### Search over biaxial strain in the (001) plane for a prescribed in-plane stress of AlGa6SbAs6 (Cm)

The aim here is to find the biaxial strain in the (001) plane for which AlGa6SbAs6 (Cm) has an in-plane stress of 1.42 GPa, to within 0.20 GPa. Calculations were carried out with tblite 0.8.0 at the GFN1-xTB level. Runs are available at -1.6, -0.8, +0.8 and +1.6 % and at no other settings.

We began at -0.8 %, which yields -0.77 GPa.
The value obtained so far is too low. Since more stretching needs more tensile stress, the next run was made at +0.8 %, which gives 0.73 GPa.
A linear estimate based on the last two points places the target near +1.54 %. We therefore ran at +1.6 %, the closest setting available, and obtained 1.42 GPa.
This lies within the tolerance, and the search ends here.

The following table gives every run mentioned above, in the sequence in which the runs were carried out.

| strain (%) | in-plane stress (GPa) |
|---|---|
| -0.8 | -0.77 |
| 0.8 | 0.73 |
| 1.6 | 1.42 |